## Which pressure brings ZrNCl (R-3m) to the wanted lattice parameter a

At which pressure does ZrNCl (R-3m) reach a lattice parameter a of 3.578 Å, within 0.002 Å? I worked this out with optB88-vdW calculations in CP2K 2026.2. For the setting itself, the options are limited to 0, 1.5, 3, 4.5 and 6 GPa.

The run at 0 GPa came first, with 3.618 Å. With the current value too high, and given that pressure usually shortens the lattice parameters, the sensible next step was 3 GPa. It produced 3.593 Å.

From a linear estimate through the last two runs, the target should be at about 4.8 GPa. At 4.5 GPa, the nearest available setting, the result was 3.582 Å. Right direction, not far enough. Going on to 6 GPa gave 3.571 Å. Neither of the adjacent settings 4.5 GPa and 6 GPa gets within the tolerance, although 3.578 Å lies between what they give. The best of them is 4.5 GPa, with 3.582 Å. By linear interpolation the target would be reached at about 5.0 GPa, which is not one of the available settings.